Finding a crystal with a set surface energy among films with (11-20) faces

Here the question was which of 13 films with (11-20) faces reaches a surface energy of 0.627 J/m², to within 0.030 J/m². The candidates were done one after another with SevenNet-0 in SevenNet.

Here is the mean nearest-neighbour distance of each candidate, taken from earlier calculations:

| candidate | crystal structure | film | mean nearest-neighbour distance (Å) |
|---|---|---|---|
| Ni3CuSn2(11-20) | P-6m2 | 4.3 Å | 2.5412 |
| YAlO3(11-20) | R-3c | 5.3 Å | 1.9203 |
| CoAgSi4(11-20) | R-3m | 5.7 Å | 2.2932 |
| ZrHf2CN(11-20) | R3m | 4.9 Å | 2.1196 |
| In2SbAs(11-20) | R3m | 8.9 Å | 2.7138 |
| MgZn2Te3(11-20) | P3m1 | 6.5 Å | 2.6561 |
| TiS(11-20) | WC type | 8.2 Å | 2.4276 |
| Al2InBSb4(11-20) | R3m | 10.5 Å | 2.5378 |
| GaP(11-20) | wurtzite | 7.7 Å | 2.3439 |
| AlGaInAs3(11-20) | P3m1 | 4.2 Å | 2.4756 |
| Al2TeC(11-20) | R3m | 9.2 Å | 2.0819 |
| GaInSbP(11-20) | P3m1 | 6.3 Å | 2.5220 |
| TaPbSe2(11-20) | P-6m2 | 3.5 Å | 2.6736 |

The choice is guided by earlier results for films with (11-20) faces: in those, a larger mean nearest-neighbour distance mostly came with a lower surface energy.

Starting with Al2InBSb4(11-20), the calculated surface energy is 0.189 J/m². That is too low, so the next candidate should have a smaller mean nearest-neighbour distance: GaP(11-20), with a mean nearest-neighbour distance of 2.3439 Å. It gives 0.641 J/m². This crystal is the answer, since its result is within the tolerance of the target.